Among 13 crystals that contain antimony, one with a maximum atomic spin moment of 3.7 μB, within 0.1 μB, was sought by calculating candidates in sequence with Quantum ESPRESSO and PBEsol.

The density of states near the Fermi level of each candidate is known from earlier calculations and is listed in the following table.

<table>
<tr><th>candidate</th><th>structure</th><th>DOS within 0.2 eV of the Fermi level (states/eV per atom)</th></tr>
<tr><td>Mn2NiCuSb2</td><td>R3m</td><td>0.4</td></tr>
<tr><td>Mn2CdNiSb2</td><td>R3m</td><td>0.5</td></tr>
<tr><td>MnNiSb</td><td>half-Heusler</td><td>0.2</td></tr>
<tr><td>BaVSb2</td><td>I4/mmm</td><td>0.7</td></tr>
<tr><td>TiCrCo2Sb2</td><td>R3m</td><td>0.6</td></tr>
<tr><td>Cr2SbTe</td><td>P-6m2</td><td>0.6</td></tr>
<tr><td>Mn2CoCuSb2</td><td>P-4m2</td><td>0.3</td></tr>
<tr><td>VGaSb</td><td>P3_112</td><td>0.7</td></tr>
<tr><td>Mn2CuAgSb2</td><td>P-4m2</td><td>0.5</td></tr>
<tr><td>VMnSb2</td><td>P-3m1</td><td>0.9</td></tr>
<tr><td>Ba2VSbO6</td><td>Fm-3m</td><td>0.6</td></tr>
<tr><td>Mn2NiAgSb2</td><td>R3m</td><td>0.3</td></tr>
<tr><td>Mn2NiAuSb2</td><td>R3m</td><td>0.3</td></tr>
</table>

For crystals that contain antimony, earlier results indicate that the maximum atomic spin moment is mostly smaller where the density of states near the Fermi level is higher. I chose the candidates accordingly. I began with Mn2CuAgSb2, which gave 3.5 μB. This is too low, so I turned to a crystal with a lower density of states near the Fermi level: Mn2NiCuSb2, whose density of states near the Fermi level is 0.4 states/eV per atom. It gave 3.8 μB. That places the crystal within the tolerance, and the search among the candidates ended there.